A target volume per atom of 10.88 Å³, with a tolerance of 0.01 Å³, is set for HfO2 (P4_2/nmc). The required share of Hf replaced by Zr is located by calculations with PET-OMAD-S in UPET 0.3.1. No settings other than 0, 25, 50, 75 and 100 % can be used for runs.

A value of 11.08 Å³ results from the initial run at 100 %.

The first run was made at one end of the available settings, and its value was too high. Only settings on one side remain, so 75 % was run next. It gave 11.03 Å³.

A straight line through the last two runs reaches the target at about 0 %. The nearest available setting, 0 %, gives 10.86 Å³.

The target is enclosed by the runs at 0 % and 75 %, so 50 % is calculated next and gives 10.98 Å³.

The target lies between the results at 0 % and 50 %, so 25 % is run next. It gives 10.92 Å³.

Neither 0 % nor 25 % gives a result within the tolerance, although the target of 10.88 Å³ lies between them and no setting exists between the two. The best of them is 0 %, at 10.86 Å³. A straight line between their results meets 10.88 Å³ at about 8 %.

The table below lists every run described above, in the order performed.

| share replaced (%) | volume per atom (Å³) |
|---|---|
| 100 | 11.08 |
| 75 | 11.03 |
| 0 | 10.86 |
| 50 | 10.98 |
| 25 | 10.92 |